Here the task is to find, among 15 crystals of space group F-43m that contain oxygen, a crystal whose formation energy is -1.73 eV/atom, with a tolerance of 0.09 eV/atom. Each candidate is calculated separately with r2SCAN, running VASP 6.6.1.

The table below lists the mean nearest-neighbour distance of every candidate, taken from earlier calculations.

| candidate | mean nearest-neighbour distance (Å) |
|---|---|
| SrCaHfTiO6 | 2.13 |
| LaTiFePbO6 | 2.12 |
| CsClO4 | 1.76 |
| BaLiTiNbO6 | 2.14 |
| NaLaZrHfO6 | 2.21 |
| NaCaHfNbO6 | 2.15 |
| BaCaCoWO6 | 2.12 |
| Ag4WMoO8 | 1.98 |
| BeMoO4 | 1.64 |
| BaSrZrHfO6 | 2.24 |
| NaLaCo4O8 | 1.97 |
| BaSrZrGeO6 | 2.12 |
| KSrZrNbO6 | 2.18 |
| KCaNbWO6 | 2.13 |
| KNbCdWO6 | 2.13 |

Earlier results tell me that, for crystals of space group F-43m that contain oxygen, the formation energy mostly goes down when the mean nearest-neighbour distance goes up. This guides which candidate I try next. For SrCaHfTiO6, the first candidate, I find -3.55 eV/atom. The result is too low. The next candidate should have a smaller mean nearest-neighbour distance, so I take CsClO4, with 1.76 Å, and obtain -0.74 eV/atom. Too high, then. I move to NaLaCo4O8, whose mean nearest-neighbour distance is larger at 1.97 Å, and get -1.75 eV/atom. This is close enough to the target of -1.73 eV/atom, so I stop here with this crystal after three runs.